### Screening crystals that contain lanthanum for a target formation energy

We sought, among 16 crystals that contain lanthanum, a crystal with a formation energy of -2.6360 eV/atom to within 0.1000 eV/atom. Candidates were calculated one after another with PBEsol using Quantum ESPRESSO.

The following table gives the volume per atom of the candidates, taken from earlier calculations.

```
candidate                  volume per atom (Å³)
KLaTiNbO6 (F-43m)                         12.29
NaLaZr2O6 (Imm2)                          13.36
LaAlS3 (R-3c)                             19.95
SrLa2P2Cl2 (Cc)                           25.58
LaSb5O12 (R-3m)                           14.18
La2GaNi8Cu (P-6m2)                        14.17
LiLaSnP2 (Pmmm)                           20.45
LaMg2Ni9 (R-3m)                           13.18
LaMnO3 (cubic perovskite)                 11.37
LaYGa2O6 (P4/mmm)                         11.23
La3InN (Pm-3m)                            26.03
LaNi2As2 (P4/nmm)                         16.64
KLaC2O6 (C2/m)                            13.99
LaYAl2O6 (R-3)                            10.46
LiLaF4 (P-6m2)                            12.08
La2CdSnO6 (P2_1/c)                        14.12
```

Earlier results establish a tendency within crystals that contain lanthanum: those with a larger volume per atom mostly have a higher formation energy. The candidates were chosen with this in mind. The first candidate, La3InN, gives a formation energy of -0.9385 eV/atom. The value lies above the target. The next candidate, LaAlS3, has a smaller volume per atom of 19.95 Å³ and gives -1.6198 eV/atom. Fitting a straight line to the last two points, the target corresponds to a volume per atom near 10.88 Å³. LaYGa2O6, at 11.23 Å³, is the nearest candidate left and yields -2.6392 eV/atom. This crystal thus satisfies the target of -2.6360 eV/atom within the tolerance and is the one sought.